**Finding the pressure at which ZrMoN2 (R-3m) reaches the wanted volume per atom**

I wanted to find the pressure at which ZrMoN2 (R-3m) has a volume per atom of 10.727 Å³ (tolerance 0.030 Å³), so I ran VASP 6.6.1 with r2SCAN at several settings. Runs are possible only at 0, 5, 10 and 20 GPa.

My first run, at 0 GPa, gave 11.055 Å³. The last result was too high, and since pressure lowers the volume per atom, 10 GPa was the sensible next setting. That run gave 10.709 Å³. That falls within the tolerance, so I did not need further runs. It took two runs in all.